We want to find the biaxial strain in the (0001) plane at which the volume per atom of PdPtSi (P-62m) reaches 14.636 Å³, within 0.006 Å³. To answer this, we run PBE calculations in VASP. For this question, results are available only for -1.5, -1, -0.5 and 0 %.

We begin at 0 %, which gives 14.706 Å³.

We know that stretching a crystal usually gives it more volume. With the current value too high, this points to -1 % as the next setting, and the run there gives 14.632 Å³. Since this falls within the tolerance, the search ends after two runs.